## Finding the biaxial strain in the (0001) plane that gives TiSi6C7 (R3m) a chosen in-plane stress

Suppose we need the in-plane stress of TiSi6C7 (R3m) to be -5.89 GPa, within 0.80 GPa. We find the biaxial strain in the (0001) plane that achieves this by calculating with MACE-MPA-0 in MACE at one setting after another. The calculations can only be run at the following settings: -1.5, -0.75, +0.75 and +1.5 %.

We begin at -1.5 % and obtain -7.55 GPa.

The result so far is too low. Since more stretching needs more tensile stress, the next setting should lie on the side that corrects this, so we ran +0.75 %, which gave 3.63 GPa.

At -1.5 % we were on one side of the target and at +0.75 % on the other. The next run, at -0.75 %, sits between the two and gives -3.74 GPa.

The target of -5.89 GPa falls between the results of the neighbouring settings -1.5 % and -0.75 %. Because neither result is within the tolerance and there is nothing in between to try, the search ends here. The closest result, -7.55 GPa, comes from -1.5 %. A straight-line estimate between the two gives about -1.17 %.